# GaIn2N3 (P-3m1): setting the minimum direct gap by changing the biaxial strain in the (0001) plane

This search looks for the biaxial strain in the (0001) plane at which the minimum direct gap of GaIn2N3 (P-3m1) comes to 0.77 eV, within 0.01 eV. Each run uses optB88-vdW in CP2K. The structures used here were relaxed with PBEsol before these calculations were made. Only the values -2, -1, 0 and +1 % can be sampled in the calculations.

The search begins at 0 %, which gives 0.62 eV.
The value is too low. With one run, the direction is not yet known. A second run at −1 % gives 0.70 eV.
From a straight line through the last two points, the target lies at about −1.9 %. The run at −2 % gives 0.76 eV.
This result lies close enough to the target of 0.77 eV. The search stops after three runs.